The aim was to find the strain along [11-20] under uniaxial stress at which the minimum direct gap of LuYO3 (R3c) reached 4.726 eV, within 0.010 eV. This was determined by calculations with PBE in VASP. Structural relaxation had been carried out earlier with a different method, PBEsol. The available settings were limited to -1.5, -0.75, 0, +0.75 and +1.5 %, and no runs were made at other values.

A first calculation at -1.5 % yielded 4.765 eV. At the outermost setting, the first run had returned a value above the target. The search continued on the one remaining side with -0.75 %, which gave 4.722 eV. The result lay within the tolerance around the target of 4.726 eV, so no further run was made.